## Screening crystals of space group P31m for a given effective electron mass

Among 11 crystals of space group P31m, a crystal with an effective electron mass of 0.23 mₑ is sought, with a tolerance of 0.01 mₑ. Each candidate is calculated in turn, using PBEsol in Quantum ESPRESSO. Earlier calculations provide the band gap of the candidates. The following table summarises them.

| candidate | band gap (eV) |
|---|---|
| Sc2AlGa3N6 | 2.46 |
| Sc2Ga3InN6 | 1.93 |
| Al2GaIn3N6 | 0.76 |
| Cd6Te5S | 0.57 |
| GeSn5C6 | 1.25 |
| Mg3Zn2CdTe6 | 1.29 |
| Al2InSi3C3N3 | 2.92 |
| Mg3ZnCd2Se3S3 | 1.53 |
| Na2Cu3AgCl6 | 0.79 |
| ScIn2B3N6 | 1.60 |
| Al2Ga3InN6 | 2.10 |

Among crystals of space group P31m, a larger band gap mostly goes with a larger effective electron mass, as earlier results show. The search uses this to choose the next candidate.

1. Mg3Zn2CdTe6 is calculated first. The result is 0.11 mₑ.
2. Being below the target, this calls for a candidate with a larger band gap. Sc2Ga3InN6, at 1.93 eV, gives 0.22 mₑ.

The result meets the target of 0.23 mₑ within the tolerance. This crystal is the one sought, and the search ends after two runs.